## Which of the crystals that contain palladium comes closest to a target volume per atom?

The task is to find, among 12 crystals that contain palladium, one whose volume per atom is 15.329 Å³ to within 0.200 Å³. Each candidate is calculated in turn with LDA in SIESTA.

The mean atomic mass is already known for every candidate, as listed below.

```
candidate,structure,mean atomic mass (u)
Li2PdH4,I4/mmm,17.8
MnCoPd2,C2/m,81.7
CoPdO2,R-3m,49.3
Pd2SiGe,Pmn2_1,78.4
Pd3Pb2S2,R-3m,114.0
AuPd,R-3m,151.7
VPdPt,Pmmn,117.5
CuAuPd4Sn2,Amm2,115.5
MnFePdPt,Pmm2,103.1
FeNiPd2,P2/m,81.8
Pd8SiGe3,Pmm2,91.4
Cu2Pd,I4/mmm,77.8
```

Among crystals that contain palladium, a higher mean atomic mass mostly goes with a larger volume per atom, according to earlier results. This helps us choose the next candidate.

Starting with Li2PdH4, we find a volume per atom of 8.691 Å³. The value falls short, which points to a crystal with a higher mean atomic mass. For MnFePdPt (mean atomic mass 103.1 u) the calculation yields 13.192 Å³. From a straight line through the last two results we estimate a mean atomic mass of 143.6 u. The nearest candidate left is AuPd, with 151.7 u, giving 15.397 Å³. This crystal meets the requirement, and we stop here after three runs.